The goal is a band gap of 0.974 eV for YScInN3 (C2/m), give or take 0.005 eV. The question is what pressure gets there. We use WC calculations in SIESTA to find out. These calculations start from structures that were already relaxed with r2SCAN. Runs were possible at a fixed set of settings only. These were 0, 4, 8, 12 and 16 GPa.

A first calculation at 0 GPa gives 1.075 eV. With 4 GPa, the value is 1.052 eV. This setting comes next because the first run, at one end of the range, gave a value that was too high. Only one side was left to try.

Fitting a straight line to the last two runs gives about 17.6 GPa. So the next run is at 16 GPa. It gives 0.977 eV. That meets the target of 0.974 eV, so the search is over.